Task for ZnIn2Te4 (I-4): tune the pressure until the lattice parameter a hits 5.95 Å, within 0.01 Å. All runs use PBEsol in the unnamed code. The only settings we can calculate are 0, 1.5, 3 and 6 GPa.

The run at 1.5 GPa gives 6.02 Å. We know that pressure usually shortens the lattice parameters. With the value too high, the next setting is 6 GPa, and it returns 5.85 Å. Drawing a straight line through the last two points puts the target near 3.4 GPa. At 3 GPa, the nearest option, we obtain 5.95 Å. The result falls within the tolerance, and the search ends.